Calculations with PET-OMat-S in UPET are used, one candidate at a time, to find which of 11 crystals of space group P6_3mc reaches an elastic constant C11 of 181 GPa, allowing 10 GPa.

The table below lists the volume per atom for each candidate, taken from earlier calculations.

| candidate | volume per atom (Å³) |
|---|---|
| AlGaInAs3 | 25.59 |
| ZnS | 20.22 |
| RuBC | 8.51 |
| CdS | 26.15 |
| HgZnTe2 | 33.14 |
| KMgAs | 33.59 |
| ScGa2N3 | 12.74 |
| TiAlWC | 13.50 |
| HgS | 26.98 |
| GeSn2C | 22.81 |
| ZnHgSe2 | 27.09 |

For crystals of space group P6_3mc, earlier calculations indicate that where the volume per atom is larger, the elastic constant C11 is mostly lower. This trend steers the search. The search opens with GeSn2C, for which the result is 93 GPa. The value is too low, which points to a smaller volume per atom. The next choice, ZnS at 20.22 Å³, yields 119 GPa. By a linear estimate from the last two results, the target corresponds to a volume per atom near 14.04 Å³. The closest remaining candidate is TiAlWC (13.50 Å³), which yields 307 GPa. The search ends here without a match. Taken together, the results so far and the rule that guided the search place the volume per atom of the wanted crystal between 13.50 Å³ and 20.22 Å³, yet none of the untried candidates falls in that range. The closest value found was that of ZnS, at 119 GPa.